Worked example: finding the biaxial strain in the (010) plane at which Cu2GeSe3 (Imm2) reaches a chosen density

We want the biaxial strain in the (010) plane that brings the density of Cu2GeSe3 (Imm2) to 5.699 g/cm³, with a tolerance of 0.007 g/cm³. To find it, we run calculations with PBEsol in the unnamed code at several settings. Only the settings -1, -0.5, 0, +0.5 and +1 % are open to us, so we work with these.

Our first try is at 0 %, and it comes out at 5.712 g/cm³. With the result too high, we use a piece of physics: stretching a crystal usually lowers its density. That puts the next setting at +1 %, and the calculation gives 5.643 g/cm³.

The target lies between the results at 0 % and +1 %, so we try +0.5 %, which lies between them. It gives 5.678 g/cm³. The search ends without a match. The target of 5.699 g/cm³ falls between 0 % and +0.5 %, two neighbouring settings, and neither is close enough. The better of them is 0 %, at 5.712 g/cm³. A straight line between their results crosses the target at about +0.19 %.